Search for a wanted Young's modulus among crystals with the cubic Laves structure

Which of 12 crystals with the cubic Laves structure has a Young's modulus of 41.11 GPa, within 7.00 GPa? To answer this, the Young's modulus is calculated with PBEsol in Quantum ESPRESSO for one candidate after another.

Earlier calculations give the formation energy of each candidate, as listed below.

| candidate | formation energy (eV/atom) |
|---|---|
| ScAl2 | -0.495 |
| YAl2 | -0.554 |
| LaAl2 | -0.507 |
| ScPt2 | -0.949 |
| NaAg2 | -0.054 |
| TaV2 | -0.110 |
| ZrV2 | 0.042 |
| HfIr2 | -0.651 |
| ZrMo2 | -0.131 |
| ZrW2 | -0.137 |
| SrAl2 | -0.281 |
| CaAl2 | -0.348 |

For crystals with the cubic Laves structure, earlier results indicate that the Young's modulus is mostly lower where the formation energy is higher. The choice of candidates follows this trend. Starting with HfIr2, the calculated Young's modulus is 361.07 GPa. The result is above the target. We therefore move to a crystal with a higher formation energy, namely ZrV2 (0.042 eV/atom), which gives 39.68 GPa. This crystal meets the requirement, and the search ends here.